### Tuning the lattice parameter a of AlOs (CsCl type) by share of Os replaced by Ru

Calculations with PET-OMAD-S, performed in UPET, are used to determine the share of Os replaced by Ru at which the lattice parameter a of AlOs (CsCl type) equals 2.979 Å to within 0.001 Å. Within this study, a crystal can be evaluated at 0, 25, 50, 75 and 100 % only.

The search begins at 0 %, where the result is 2.992 Å.

The first run lay at the limit of the available settings, and its value is too high. Of the settings left, 50 % is taken next. The result is 2.984 Å.

According to a linear estimate based on the last two runs, the target should be met at about 81 %. At 75 %, the nearest setting that can be used, the result is 2.979 Å.

This is within the tolerance around the target, and no further runs are needed. The search required three runs in total.